Using VASP 6.6.1 with r2SCAN, candidates among 11 crystals that contain cadmium are calculated one by one until one has a formation energy of −0.5186 eV/atom, within 0.0600 eV/atom. Earlier calculations give the mean nearest-neighbour distance of each candidate:

```
candidate            mean nearest-neighbour distance (Å)
Sc2CdS4 (spinel)                                    2.55
MgCdSn2O6 (R3)                                      2.07
MgCd2S3 (Pmn2_1)                                    2.49
ScCdGe (P6_3mc)                                     2.79
Mg2Cd3Hg3Se8 (P222)                                 2.61
Mg7Zn2CdSe4S6 (P1)                                  2.44
CdWPb2O6 (Imm2)                                     2.04
CdSnPbS3 (P3m1)                                     2.84
Cd5TeSe3S (Imm2)                                    2.65
CaCdPb (P-62m)                                      3.10
Mn2CdO4 (I4_1/a)                                    1.96
```

For crystals that contain cadmium, earlier results link a larger mean nearest-neighbour distance with a higher formation energy in most cases. Candidates are picked with this in mind.

1. First candidate: Cd5TeSe3S, with a formation energy of −0.7086 eV/atom.
2. The result is below target. Next comes CdSnPbS3, whose mean nearest-neighbour distance is larger at 2.84 Å, and it gives −0.5783 eV/atom.

This crystal fits the target, and the search ends after two runs.